**Choice of pressure for a target density of LaOs4Sb12 (Im-3)**

Runs with r2SCAN in VASP 6.6.1 determine at which pressure the density of LaOs4Sb12 (Im-3) comes to 9.537 g/cm³, within 0.030 g/cm³. Only the settings 0, 2, 4, 6 and 8 GPa are accessible to the calculations.

At 8 GPa, the first run yields 10.154 g/cm³. The result so far is too high. The search continues on the side indicated by the fact that pressure raises the density, with 4 GPa giving 9.867 g/cm³.

A linear estimate from the last two runs gives about -0.6 GPa. The closest setting available is 0 GPa, which yields 9.543 g/cm³. The result is within tolerance, which ends the search after three runs.